The Debye temperature of crystals of four elements: locating a match

Which of 12 crystals of four elements has a Debye temperature of 176.0 K, within 20.0 K? We calculate the Debye temperature one candidate at a time with SOGGA in VASP.

For each candidate, the mean atomic mass is already known:

```
candidate     structure  mean atomic mass (u)
Mg2AlCuSe4        I-42m                 56.88
Hf2SiGeO8         I-4m2                 48.81
YSc2InN4         P4/mmm                 43.71
Ti2Co3PtIr2        C2/m                106.51
CuAgSi4P6            Cm                 39.13
NaGa2AgSe4          I-4                 73.27
Zr2SiGeO8         I-4m2                 34.26
InAgTeSe     I2_12_12_1                107.32
In4SeC2S            I-4                 74.29
MgZn2SeS2         I-4m2                 49.69
Mg2GaAgSe4        I-42m                 67.76
Zn2BeSeS2         I-4m2                 47.14
```

Among crystals of four elements, a higher mean atomic mass mostly goes with a lower Debye temperature, according to earlier results. This guides our choice of candidates.

The search begins with Ti2Co3PtIr2 and obtains 484.5 K. The value lies above the target, so the next candidate has a higher mean atomic mass: InAgTeSe at 107.32 u, giving 164.0 K. The result satisfies the target 176.0 K, so the search ends here. It takes two runs.